**Finding the biaxial strain in the (010) plane that gives Mg3Se2S (Cmc2_1) a chosen volume per atom**

We seek the biaxial strain in the (010) plane at which Mg3Se2S (Cmc2_1) has a volume per atom of 24.97 Å³, to within 0.02 Å³, and determine it with PBEsol calculations in VASP 6.6.1. Only a discrete set of settings can be examined here, namely 0, +0.5, +1 and +1.5 %.

We begin at 0 % and obtain 24.86 Å³.

It helps here to recall that stretching a crystal usually gives it more volume. The value obtained so far is too low, so the next run uses +1 %, on the side this indicates, and yields 25.08 Å³.

By a linear estimate from the two latest runs the target lies at about +0.50 %, so the next run is made at +0.5 %, the nearest setting available. It gives 24.97 Å³.

The result meets the target of 24.97 Å³ within the tolerance, which ends the search after three runs.